Goal: find which of 9 crystals of space group Immm comes to an effective hole mass of 1.78 mₑ, within 0.06 mₑ. I ran LAK in VASP 6.6.1, one candidate after another. The crystal structures were relaxed with r2SCAN before these calculations. The band gap of each candidate is already known from earlier calculations, and I list it in the table below.

```
candidate	band gap (eV)
ZrTi3O8	2.481
Sc4AlN5	0.861
Y2Se3	1.920
CdPb2S3	1.242
ZrSi3O8	3.917
ZrGe3O8	2.619
Hf3SiO8	3.493
HfSi3O8	4.510
ZrHf3O8	4.402
```

I chose the next candidate using a trend from earlier results for crystals of space group Immm: where the band gap is larger, the effective hole mass is mostly larger as well. The first candidate is Sc4AlN5, and its effective hole mass comes out as 0.40 mₑ. Since the result is below the target, I picked Hf3SiO8, with a larger band gap of 3.493 eV. Its result is 1.74 mₑ. This crystal fits the target within the tolerance, and I stopped the search after two runs.